Screening crystals of space group I2_12_12_1 that contain selenium by lattice parameter a

Which of 11 crystals of space group I2_12_12_1 that contain selenium has a lattice parameter a of 6.21 Å, within 0.01 Å? You calculate the lattice parameter a for one candidate at a time with PBEsol in VASP.

Here is the known mean atomic mass of each candidate.

```
candidate	mean atomic mass (u)
InAgTeSe	107.32
MgZnSeS	50.18
TiSeS	52.97
AlAgSeS	61.47
ZnGeSeC	57.25
AlAuSeS	83.75
SiSeS	46.37
Zn2SeS	60.45
GaAgSeS	72.16
GeSeS	61.22
SnSeS	76.58
```

We pick candidates with a simple rule that holds for crystals of space group I2_12_12_1 that contain selenium: a higher mean atomic mass usually comes with a larger lattice parameter a.

The first candidate is AlAuSeS, and its lattice parameter a comes out as 5.63 Å. That is too low, so the next candidate has a higher mean atomic mass: InAgTeSe, with 107.32 u. It gives 6.22 Å. The value is close enough to 6.21 Å, so this crystal is the answer.